### Finding the strain along [001] under uniaxial stress that gives VWN2 (Pmm2) a chosen density

Which strain along [001] under uniaxial stress gives VWN2 (Pmm2) a density of 11.485 g/cm³, within 0.009 g/cm³? We answer this with PBE calculations in GPAW 26.7.0. We treat the settings as a discrete list: -2.4, -1.6, -0.8 and 0 %. A run at any value outside this list is not possible.

The first run, at 0 %, gives 11.432 g/cm³.

The value so far is too low. Since stretching a crystal usually lowers its density, we move to -0.8 %, which gives 11.489 g/cm³. We are now within the tolerance, so no further run is needed. The search takes two runs in total.